We want to find the pressure at which InBN2 (R3m) has a lattice parameter a of 2.979 Å, give or take 0.003 Å. The runs use PBEsol in VASP 6.6.1. For this question the available settings are 0, 2.5, 5 and 10 GPa. Intermediate values cannot be run.

Our starting point is 0 GPa, which gives 3.050 Å. The result so far is too high, and pressure usually shortens the lattice parameters. On that basis the search continues with 5 GPa, which returns 3.013 Å. From the last two runs, a linear estimate gives about 9.6 GPa. At 10 GPa, the nearest available setting, the result is 2.981 Å. Since this is within the tolerance, we stop here.